Runs with EAM in LAMMPS 22 Jul 2025 are used to pin down the biaxial strain in the (100) plane at which the minimum optical phonon frequency of FeNi (P4/mmm) equals 184 cm⁻¹, to within 2 cm⁻¹. We can run at -1.5, 0, +1.5 and +3 % and at no other settings.

A first calculation at 0 % comes out at 200 cm⁻¹. As the value is too high and a single run gives no direction, the next run is at +1.5 %. It comes out at 185 cm⁻¹. Inside the tolerance, so no further runs are needed. Two runs in all.